## Search over biaxial strain in the (0001) plane for a given density of NaBiS2 (R-3m)

This search varies the biaxial strain in the (0001) plane for NaBiS2 (R-3m). The target density is 5.11 g/cm³, within 0.01 g/cm³. Each run is a calculation with PET-MAD-S 1.6 in UPET 0.3.1. Runs are possible only at -1.6, -0.8, 0, +0.8 and +1.6 %.

At -0.8 %, the first run gives 5.17 g/cm³. The value is too high. We know that stretching a crystal usually lowers its density. So we move to 0 %. The result is 5.13 g/cm³. The step helped, but more is needed. At +0.8 %, the run gives 5.08 g/cm³. Settings 0 % and +0.8 % are neighbours. Their results bracket 5.11 g/cm³, but neither lies within the tolerance. No setting in between is available. Best result: 0 %, with 5.13 g/cm³. Estimate from a straight line: about +0.32 %.